We require a crystal, from 12 crystals of space group Fmm2, whose Debye temperature is 284.24 K (tolerance 10.00 K). Each candidate is calculated in turn with the unnamed plane-wave code at the r2SCAN level. Earlier calculations give the following values of mean nearest-neighbour distance for the candidates.

```
candidate     mean nearest-neighbour distance (Å)
Al2Ga2As3P                                 2.4071
Ga3InSb2As2                                2.5505
ZnCu2SnSe2S2                               2.3524
TiZnCu2Se2S2                               2.3203
In2Ag2TeSe3                                2.6498
ZnCu2PbSe2S2                               2.3731
Si9GeSn2                                   2.4000
Ga2Ag2TeSe3                                2.5148
Sc2Ag2TeSe3                                2.6256
AlGaIn2As2P2                               2.4565
GaIn3Sb2As2                                2.6063
Si3Ge                                      2.3638
```

Among crystals of space group Fmm2, a larger mean nearest-neighbour distance has generally gone with a lower Debye temperature in earlier results, and the search is steered accordingly. The first calculation, for In2Ag2TeSe3, yields 168.64 K. This is below the target, so a crystal with a smaller mean nearest-neighbour distance was chosen next: Ga3InSb2As2, whose mean nearest-neighbour distance is 2.5505 Å. It gives 276.13 K. That identifies the crystal sought. The search is complete after two runs.